The aim is to find the biaxial strain in the (001) plane at which the in-plane stress of SrCl2 (fluorite) reaches -1.53 GPa, within 0.20 GPa. This is determined with PBE calculations in the unnamed plane-wave code. Runs are available at -2, -1, +1 and +2 % and at no intermediate or further settings.

The first run, at -1 %, gives -0.78 GPa.

So far the result is too high. From physics, more stretching needs more tensile stress. Accordingly, -2 % was run next, and it gave -1.60 GPa. The result is within the tolerance, which ends the search. In total, two runs were needed.